For B4AsP2N (Amm2), the pressure is sought at which the lattice parameter c equals 8.83 Å to within 0.01 Å. The runs were made in CP2K with PBE. Runs are possible at 0, 4, 8 and 12 GPa and at no other settings.

A first run was made at 4 GPa, giving 8.77 Å. Because pressure usually shortens the lattice parameters, a value that is too low indicates on which side the next setting should lie. The run is therefore made with 0 GPa. It gives 8.83 Å. The tolerance is met, so the search is ended here.